Goal: an effective electron mass of 1.10 mₑ for MgMoPb2O6 (I4/m), within 0.01 mₑ, by varying the biaxial strain in the (001) plane. All runs use PBE in GPAW 26.7.0. Each run must use one of the following settings: -3, -2, -1 and 0 %.

Run 1 at 0 %: 1.01 mₑ. Result of the first run, at the edge of the range: too low. The search therefore moves to the only side left and runs -1 %, obtaining 1.03 mₑ.

Continuing in the same direction to -3 % gives 1.10 mₑ. The tolerance is met, which completes the search after three runs.